Using PBE in VASP 6.6.1, I look for the biaxial strain in the (10-10) plane at which InSb (wurtzite) reaches a volume per atom of 36.041 Å³, within 0.070 Å³. The settings I can compute are limited to -1, 0, +1 and +2 %.

Starting at 0 %, I get 36.517 Å³.

The value so far is too high. Since stretching a crystal usually gives it more volume, I moved to −1 %, which gives 36.051 Å³.

It matches the target of 36.041 Å³ within the tolerance. Search complete.